The biaxial strain in the (010) plane is sought at which the strain normal to the plane of Si2Ge7Sn3 (Cm) reaches -0.52 %, within 0.10 %. This is answered by calculations with r2SCAN in VASP. Runs are possible only at -2, -1, +1 and +2 %.

The first run is made at -2 %. It gives 1.05 %. The present value is too high. The side to search is set by a known relation: a crystal that is stretched in a plane usually gets thinner across it. Accordingly -1 % is used. It yields 0.48 %. A straight line through the last two results points to about +0.8 %. The closest available setting, +1 %, gives -0.46 %. This meets the target: -0.46 % at +1 %. The total is three runs.